We search 10 crystals that contain hafnium for one with a mean nearest-neighbour distance of 2.2489 Å, within 0.0200 Å, computing candidates one by one with PET-MAD-S 1.6 in UPET 0.3.1.

Below, every candidate appears with its known mean atomic mass.

| candidate | structure | mean atomic mass (u) |
|---|---|---|
| ZrHf3O8 | Amm2 | 62.89 |
| Zr2HfTaGe4 | Pmmm | 104.05 |
| ZrHfH4 | R-3m | 45.62 |
| MgHfZnSnO6 | R3 | 48.29 |
| ZrHf4N5 | I4/mmm | 87.52 |
| Hf2Sn2SeS7 | Cm | 74.82 |
| ZrHfO4 | I4_1/a | 55.62 |
| Hf2GaC | R-3m | 109.68 |
| HfPbO3 | P4mm | 86.74 |
| HfAl2CdO6 | P-3m1 | 44.09 |

Guiding the search is a trend seen earlier in crystals that contain hafnium, whose members with a higher mean atomic mass mostly show a larger mean nearest-neighbour distance. Starting from Hf2GaC, the calculated mean nearest-neighbour distance is 2.4309 Å. The value lies above the target. Next is HfPbO3, whose mean atomic mass of 86.74 u is lower, and it gives 2.1352 Å. The value lies below the target. Next is Zr2HfTaGe4, whose mean atomic mass of 104.05 u is higher, and it gives 2.7150 Å. A linear estimate based on the last two results gives a mean atomic mass of about 90.13 u. Of the remaining crystals, ZrHf4N5 is closest at 87.52 u, and its result is 2.2522 Å. The search is therefore over: this crystal meets 2.2489 Å.